Finding the strain along [100] under uniaxial stress that gives Sr2TiNbO6 (I4/m) a chosen uniaxial stress

Calculations with MACE-MPA-0 in MACE 0.3.16 are used to find at which strain along [100] under uniaxial stress the uniaxial stress of Sr2TiNbO6 (I4/m) equals 4.041 GPa, within 0.400 GPa. Calculations are available only at -2, -1, +1 and +2 %.

Starting at +1 %, the result is 2.039 GPa. So far the value is too low. It is known that more stretching needs more tensile stress, and this points to +2 % as the next setting. The calculation there gives 4.010 GPa. The target is reached within the tolerance, and the search finishes here.